## On the biaxial strain in the (010) plane required for a prescribed density of NiAg2Pd (Pmmm)

The aim is to identify the biaxial strain in the (010) plane for which NiAg2Pd (Pmmm) exhibits a density of 10.760 g/cm³ within 0.004 g/cm³. The calculations employ PBEsol as implemented in SIESTA. The set of settings at which runs were possible comprises -0.8, 0, +0.8 and +1.6 % and no others.

At 0 %, the first result is 10.805 g/cm³. The value obtained so far is too high. Since stretching a crystal usually lowers its density, the next run used +0.8 %, which gave 10.773 g/cm³. The direction was right but the step too small. A run at +1.6 %, further along, gives 10.761 g/cm³. This value lies within the tolerance, and the search therefore ends after three runs.